**CdGeO3 (R-3c): finding the biaxial strain in the (0001) plane that gives the wanted minimum direct gap**

The task: find the biaxial strain in the (0001) plane at which CdGeO3 (R-3c) has a minimum direct gap of 2.838 eV, within 0.030 eV. We use HSE06@PBE in GPAW for each run. Before these calculations, the structures had been relaxed with PBEsol. Pick from -2, -1, 0, +1 and +2 %. Those are the only settings we can run.

First run: at 0 %, we get 2.692 eV. The result is too low. To see which way to go, we need a second run. At -2 % we get 2.990 eV. A straight line through the last two points meets the target at roughly -1.0 %. So we try -1 % next. The result is 2.848 eV. That is within the tolerance, so the search stops here.